### Which of the crystals that contain lanthanum has the wanted band gap

The task is to find, among 9 crystals that contain lanthanum, a crystal whose band gap is 4.52 eV to within 0.20 eV. The band gap is computed with HSE06 in the unnamed code, one crystal after another. The structures used here were not relaxed with the same method: they had been relaxed with r2SCAN beforehand. The mean atomic mass is already known for every candidate and is listed below.

| candidate | mean atomic mass (u) |
|---|---|
| LaYAl2O6 (R32) | 37.8 |
| LaYV2O8 (I-4) | 38.1 |
| La2YO2 (I4/mmm) | 79.7 |
| KLaHf2O6 (Pmm2) | 63.1 |
| La2SiGe (Amm2) | 94.6 |
| La2YCu3O6 (C2/m) | 54.4 |
| LaTaSe4 (Cmc2_1) | 106.0 |
| LaCuO2 (R-3m) | 58.6 |
| LaMnSbO (P4/nmm) | 82.9 |

In earlier work on crystals that contain lanthanum, crystals with a higher mean atomic mass mostly had a smaller band gap. We rely on this trend, within crystals that contain lanthanum, to pick the next candidate.

We start with La2YCu3O6 and obtain 3.81 eV. With the value too low, the next choice is LaYV2O8, which has a lower mean atomic mass of 38.1 u and gives 4.41 eV. The search ends here, since this is the crystal we wanted.